**Target transverse strain for CdHgI2Br2 (P-4m2): a search over strain along [110] under uniaxial stress**

The question addressed is which strain along [110] under uniaxial stress gives CdHgI2Br2 (P-4m2) a transverse strain of −0.23 % to within 0.05 %. The answer comes from a series of PBE+D3(BJ) calculations in VASP. No runs can be made between the listed settings, which are -1, -0.5, +0.5 and +1 %.

The initial run is made at −1 % and returns 0.47 %. The latest result is too high. The next setting is taken from the side indicated by the fact that a crystal that is stretched in one direction usually shrinks across it, so the search proceeds to +0.5 %, where the value is −0.23 %. Since the result falls inside the tolerance, the search is complete after two runs.